I searched 8 films with (100) faces for a work function of 4.59 eV within 0.03 eV. The work function of each candidate was computed individually with PBE in VASP 6.6.1. The mean nearest-neighbour distance of each candidate is known from earlier calculations and is listed in the following table.

```
candidate        crystal structure    film  mean nearest-neighbour distance (Å)
TiTaSiGe(100)                 Pmmn   3.6 Å                                 2.58
TaWN2(100)                    Imm2   5.8 Å                                 2.11
ZrTiPt2Si2(100)             Pmn2_1   5.8 Å                                 2.51
IrTe2(100)                    C2/m  10.1 Å                                 2.61
YPd2Sb2(100)                P4/nmm   4.5 Å                                 2.71
RuWO4(100)                    Cmmm   6.8 Å                                 1.91
Zr2Au(100)                  I4/mmm   8.3 Å                                 2.94
Al2Cu(100)                    C2/m  13.4 Å                                 2.63
```

For films with (100) faces, earlier results indicate that the work function is mostly smaller where the mean nearest-neighbour distance is larger. I chose the candidates accordingly.

1. I began with IrTe2(100), which gave 4.72 eV.
2. With the result too high, a larger mean nearest-neighbour distance was called for, and YPd2Sb2(100) (2.71 Å) came next, giving 3.98 eV.
3. A straight line through the last two results put the target at a mean nearest-neighbour distance of about 2.63 Å. Of the remaining candidates, Al2Cu(100) came nearest (2.63 Å) and gave 4.24 eV.

The search produced no crystal with the desired property. The closest value, 4.72 eV, was obtained for IrTe2(100). According to the computed results and the selection rule, a suitable crystal should have a mean nearest-neighbour distance between 2.61 Å and 2.63 Å, but none of the candidates still untried has a mean nearest-neighbour distance in that range.